At which biaxial strain in its plane does the electron affinity of InTe (single layer) reach 3.740 eV, give or take 0.020 eV? Calculations with HSE03 in VASP can answer that. The crystal structures were relaxed beforehand with PBE, a different method from the one used for these values. Only -1, 0, +1 and +2 % are available as settings for the runs.

We start at 0 % and get 3.899 eV. That is too high, and a single run does not show which way to go, so the next run is at +2 %. It gives 4.195 eV. A straight line through the last two runs reaches the target at about -1.1 %. The nearest available setting is -1 %, which gives 3.748 eV. With this result inside the tolerance, the search is complete after three runs.

The table below lists every run described above, in the order in which they were made.

| strain (%) | electron affinity (eV) |
|---|---|
| 0 | 3.899 |
| 2 | 4.195 |
| -1 | 3.748 |